Finding the biaxial strain in the (001) plane that gives Si7Ge3C4 (Imm2) its target volume per atom

This memo tracks a search: for Si7Ge3C4 (Imm2), what biaxial strain in the (001) plane brings the volume per atom to 13.89 Å³ within 0.03 Å³? Each run uses MACE-MPA-0 in MACE. We can run the calculations at -3.6, -2.4, -1.2 and 0 % and at no other settings.

At -2.4 %, the first result is 13.80 Å³. So far the result is too low. We know that stretching a crystal usually gives it more volume, so that points to -1.2 % as the next setting. It gives 13.95 Å³. The search ends without a match. -2.4 % and -1.2 % are neighbouring settings whose results bracket 13.89 Å³, yet both miss the tolerance. Best available: -1.2 %, with 13.95 Å³. Interpolating linearly between them gives about -1.7 %.